### Selecting from crystals that contain cadmium by maximum zone-centre phonon frequency without LO shift

The task is to find, among 12 crystals that contain cadmium, a crystal whose maximum zone-centre phonon frequency without LO shift is 300.6 cm⁻¹, to within 10.0 cm⁻¹. Each candidate is calculated in turn with PET-OMAD-S in UPET 0.3.1. The mean atomic mass is already known for every candidate and is listed in the table below.

```
candidate    structure  mean atomic mass (u)
Cd2HgS3           P3m1                 86.93
CdSiP2           I-42d                 50.61
Cd5TeSe2S2        Imm2                 91.17
CdF2          fluorite                 50.14
MgCdAgSn         F-43m                 90.82
Sr2CdHg4Sn        R-3m                151.09
CdPb2S3          P-3m1                103.83
CdCu3Se2S2        P3m1                 65.64
CdGeSbP            R3m                 84.44
Cd8Se5S3          P2/m                 86.89
MgCdF4            Cmmm                 35.45
Mg2BeCd2Te5        R3m                 92.04
```

Among crystals that contain cadmium, earlier results show a general pattern: where the mean atomic mass is higher, the maximum zone-centre phonon frequency without LO shift is mostly lower. This helps guide the search.

For the first candidate, Cd5TeSe2S2, the maximum zone-centre phonon frequency without LO shift is 271.6 cm⁻¹.

Below the target: a lower mean atomic mass is needed, and Cd8Se5S3, at 86.89 u, gives 214.1 cm⁻¹.

The result for Cd8Se5S3 moved away from the target, against the rule of thumb. So the mean atomic mass is not all that counts. The search continues. As the value falls short of the target, a crystal with a lower mean atomic mass is chosen next. This is CdSiP2, at 50.61 u, and the result is 472.0 cm⁻¹.

Joining the last two results with a straight line points to a mean atomic mass near 74.72 u. The closest remaining candidate is CdCu3Se2S2, at 65.64 u, which yields 312.6 cm⁻¹.

This is above the target. A higher mean atomic mass should help. CdGeSbP has a mean atomic mass of 84.44 u, and its result is 290.8 cm⁻¹.

Since the result lies within the tolerance of the target, this is the crystal we were searching for.